## Crystals of space group P1 that contain nitrogen screened for a target band gap

Out of 9 crystals of space group P1 that contain nitrogen, one with a band gap of 1.8 eV is wanted, within 0.1 eV. The band gap of each candidate is calculated separately, with PBE in VASP 6.6.1.

From earlier calculations, the formation energy is already known for each candidate. The values are as follows.

```
candidate	formation energy (eV/atom)
ZrZn4Si2GeN8	-0.616
SiGe4SnN8	-0.062
ZrSi2GeN4O2	-1.410
Sc2Al3InN6	-1.182
Zn4SiGe3N8	-0.261
HfTiSi2N4O2	-1.756
In5AsP3N	-0.098
Zr2Zn4SiGeN8	-0.655
CrW4MoN6	-0.242
```

For crystals of space group P1 that contain nitrogen, earlier results indicate that the band gap is mostly smaller where the formation energy is higher. The choice of candidates follows this trend.

Starting with ZrSi2GeN4O2, the calculated band gap is 3.2 eV. That is too high. A candidate with a higher formation energy is needed, so Zr2Zn4SiGeN8 (−0.655 eV/atom) comes next and gives 2.2 eV. A linear estimate puts the target at a formation energy of about −0.353 eV/atom. Of the remaining crystals, Zn4SiGe3N8 comes closest with −0.261 eV/atom, and its calculation gives 1.8 eV. Zn4SiGe3N8 meets the target with 1.8 eV, after three runs.